What we want is the strain along [100] under uniaxial stress at which Li4H4SeSO10 (P1) has a volume per atom of 10.70 Å³, give or take 0.01 Å³. To find it, we run PET-MAD-S 1.6 calculations in UPET. Before guessing, remember that the setting can only be -1, -0.5, 0, +0.5 and +1 %, because those are the runs we are able to do.

We start at -0.5 % and get 10.63 Å³.
Here is the reasoning. The value is too low, and stretching a crystal usually gives it more volume. Following that, we pick +0.5 % and get 10.70 Å³.
Here the result is inside the tolerance, and the search is done after two runs.